We want to find, among 9 crystals of four elements, one with an elastic constant C11 of 114.32 GPa, give or take 20.00 GPa. Candidates are calculated one after another with PET-OMAD-S in UPET 0.3.1. We already have the formation energies of all the candidates from earlier work:

```
candidate    structure  formation energy (eV/atom)
Ga3In2AuBi6       P3m1                      0.1208
MgAl4CdS8        F-43m                     -1.1224
ZnPb3Se2S2      I4/mmm                     -0.4427
Nb3VSiC3          P3m1                     -0.6066
Hf2TiC2N         P-3m1                     -1.3438
SrMgCuSb2         P3m1                     -0.4626
Cd2HgSeS2         P3m1                     -0.4563
Zn3TlAs2P        P-6m2                     -0.0156
Zr3HfWC5           R3m                     -0.7729
```

In earlier work on crystals of four elements, the elastic constant C11 has generally been lower where the formation energy is higher, so we pick candidates with that in mind.

1. A first calculation, for Zn3TlAs2P, yields an elastic constant C11 of 86.79 GPa.
2. The result is too low. Choosing a lower formation energy, we take ZnPb3Se2S2, whose formation energy is -0.4427 eV/atom, and get 121.24 GPa.

This is the crystal we were looking for, so the search ends here.